This search looks for the thickness of a film with (11-20) faces at which the minimum direct gap of ZnCdSe2 (R3m) comes to 2.6 eV, within 0.1 eV, using r2SCAN in the unnamed plane-wave code. The search is limited to the settings 4.1, 6.2, 8.3 and 10.3 Å.

At 8.3 Å, the first calculation yields 2.0 eV. To find the direction after a result below the target, we run at 6.2 Å and obtain 2.1 eV. The direction is right, the step too small. A run further on, at 4.1 Å, yields 2.5 eV. This value falls within the tolerance, and the search concludes.

The following table collects every run from this report in the order of execution.

| thickness (Å) | minimum direct gap (eV) |
|---|---|
| 8.3 | 2.0 |
| 6.2 | 2.1 |
| 4.1 | 2.5 |